## Tuning the minimum direct gap of HfS2 (CdI2 type) by biaxial strain in the (0001) plane

The target is a minimum direct gap of 1.574 eV for HfS2 (CdI2 type), with a tolerance of 0.006 eV. The setting varied is biaxial strain in the (0001) plane, and each point is calculated with LDA in VASP. Calculations are available only at -1, -0.5, 0, +0.5 and +1 %.

At +0.5 %, the first calculation yields 1.599 eV. With the value too high and only one point so far, the next calculation is placed at 0 %, which yields 1.574 eV. With the result this close to 1.574 eV, within the tolerance, no further runs are needed. The search took two runs.